# Which of the crystals of three elements has the volume per atom we are after

Here is the search for a volume per atom of 14.8 Å³, within 0.6 Å³, among 10 crystals of three elements. Each candidate was calculated in turn with SevenNet-0 in SevenNet 0.13.0. The table gives the mean atomic mass, known beforehand, for each candidate.

```
candidate  structure  mean atomic mass (u)
V2AlC       P6_3/mmc                 35.22
ErTaC2          R-3m                 93.06
NbRuO4          Cmmm                 43.00
CaCu2Sn2      I4/mmm                 80.92
Al2NiAg         P2/m                 55.13
Cs3YbF6        Fm-3m                 68.58
GaInSe2         I222                 85.62
NaBiF4          R-3m                 51.33
NaPbAs      P4_2/mmc                101.70
Pb4SeS3       P4/mmm                125.49
```

Among crystals of three elements, a higher mean atomic mass has mostly gone with a larger volume per atom in earlier results. That steered which candidate I picked next. CaCu2Sn2 came first and gave 21.7 Å³. To bring the value down, I chose Al2NiAg, with a lower mean atomic mass of 55.13 u, and it gave 14.9 Å³. Since this is within the tolerance, this crystal is the answer, found after two runs.